**Matching a wanted maximum zone-centre phonon frequency without LO shift within crystals that contain iodine**

The aim is to find, among 12 crystals that contain iodine, one with a maximum zone-centre phonon frequency without LO shift of 184.46 cm⁻¹ to within 9.00 cm⁻¹. Each candidate is calculated in turn with PBE in VASP. Below is the bulk modulus of each candidate, as obtained in earlier calculations.

| candidate | bulk modulus (GPa) |
|---|---|
| TlI (rock salt) | 14 |
| CsCaIBr2 (Pmma) | 18 |
| Ca3PI3 (Pm-3m) | 31 |
| K6IBrO2 (P4/mmm) | 19 |
| Cs2AgSbI6 (P4/mmm) | 14 |
| RbPbI3 (cubic perovskite) | 15 |
| Na3LiI4 (P-43m) | 12 |
| LiPbI3 (cubic perovskite) | 15 |
| Na4I3Cl (Pm-3m) | 17 |
| Li4PbSe2I2 (P4/mmm) | 23 |
| In3I2Br (P-6m2) | 15 |
| CsNaI2 (P-3m1) | 11 |

Earlier results for crystals that contain iodine show that those with a higher bulk modulus mostly have a higher maximum zone-centre phonon frequency without LO shift. This guides the choice of candidates.

The first candidate is RbPbI3, and its maximum zone-centre phonon frequency without LO shift comes out as 62.87 cm⁻¹.

This is too low, so the next candidate has a higher bulk modulus: Li4PbSe2I2, with 23 GPa. It gives 405.61 cm⁻¹.

A linear estimate from the last two results gives a bulk modulus of about 18 GPa. The closest remaining candidate is CsCaIBr2, at 18 GPa, which yields 184.38 cm⁻¹.

With this, the crystal that was looked for is found.